The task is to find, among 12 crystals that contain germanium, a crystal whose longitudinal speed of sound is 4.6 km/s within 0.2 km/s. I run PET-MAD-S 1.6 in UPET for one candidate after another. The table below lists the mean nearest-neighbour distance of each candidate, taken from earlier calculations.

```
candidate,structure,mean nearest-neighbour distance (Å)
PdPtSiGe,P2_1/m,2.4570
GeSn4Te5,R-3m,3.1368
Ge4Sn4Te7Se,Cm,2.8400
V2Si3Ge,Amm2,2.5572
Ge3Sn5Pb2,Cm,2.6707
Hf2V2Si3Ge,Pm,2.4956
Ge8Sn4Te8SeS3,P3m1,2.7894
TaSi2Ge2PbC2,P2,2.1444
Si3Ge3N8,C2,1.7576
CdGeAs2,I-42d,2.4985
Ge2Sn4Te3Se3,P2/m,3.0187
Cd4Ge3SnAs8,C2,2.5068
```

In earlier results for crystals that contain germanium, the mean nearest-neighbour distance and the longitudinal speed of sound mostly move in opposite directions: a larger mean nearest-neighbour distance usually means a lower longitudinal speed of sound. I let this guide the search.

The first candidate is GeSn4Te5, and its longitudinal speed of sound comes out as 3.3 km/s. This is too low, so I take a crystal with a smaller mean nearest-neighbour distance next: Ge4Sn4Te7Se, whose mean nearest-neighbour distance is 2.8400 Å. It gives 2.8 km/s. Against the rule of thumb, Ge4Sn4Te7Se takes me further from the target. The mean nearest-neighbour distance alone does not decide the result, and I go on. I need a higher value, so I go to a crystal with a smaller mean nearest-neighbour distance. For Cd4Ge3SnAs8, with 2.5068 Å, I get 4.2 km/s. From a linear estimate through the last two results, I expect the target near a mean nearest-neighbour distance of 2.4116 Å. The closest remaining candidate is PdPtSiGe, at 2.4570 Å. It yields 4.5 km/s. That fits 4.6 km/s within the tolerance, and the search ends after four runs.